Identifying, among crystals that contain tungsten, a crystal of given formation energy

Among 13 crystals that contain tungsten, one with a formation energy of -0.83 eV/atom to within 0.10 eV/atom is sought. Candidates are calculated one after another, using LDA in VASP. For each candidate, the mean nearest-neighbour distance from earlier calculations is given in the following table.

```
candidate  structure  mean nearest-neighbour distance (Å)
HfWO5         Pmn2_1                               1.8853
TiNiWMo        F-43m                               2.6263
HfVW2N2         P4mm                               2.1192
RuWSi4          C2/m                               2.5496
HfV2WS8         P2/m                               2.3268
TaWSe2S2        P3m1                               2.4614
WSiGe           I4mm                               2.6135
Hf2TaWO8        Cmmm                               2.0187
WMoSi2Ge2       Amm2                               2.6122
NbWS4          P-6m2                               2.4186
Al4CuW        I4/mmm                               2.5639
ZrTiW2Si4       Pmm2                               2.5722
HfWN            P31m                               2.1132
```

For crystals that contain tungsten, earlier results indicate that the formation energy is mostly higher where the mean nearest-neighbour distance is larger. This trend is used to select the next candidate.

Starting with TiNiWMo, the calculated formation energy is -0.06 eV/atom.

The result is too high. The next candidate therefore has a smaller mean nearest-neighbour distance: NbWS4, at 2.4186 Å, which gives -1.12 eV/atom.

A straight line through the last two results places the target at a mean nearest-neighbour distance of about 2.4754 Å. Of the remaining candidates, TaWSe2S2 comes closest, at 2.4614 Å, and gives -0.90 eV/atom.

This lies within the tolerance, which identifies this crystal as the one sought.